**Finding the strain along [0001] under uniaxial stress that gives Sc2InN3 (P-3m1) a chosen density**

At which strain along [0001] under uniaxial stress does the density of Sc2InN3 (P-3m1) reach 5.75 g/cm³, within 0.01 g/cm³? Calculations with r2SCAN in VASP answer this. Runs can be made at -2, -1, 0, +1 and +2 % only.

A first calculation at +2 % yields 5.68 g/cm³. The result so far was too low. Since stretching a crystal usually lowers its density, the next run used +1 %. It gave 5.72 g/cm³. A straight line through the last two runs reaches the target at about +0.2 %. The nearest available setting is 0 %. It gives 5.75 g/cm³. This is within the tolerance, and the search ended.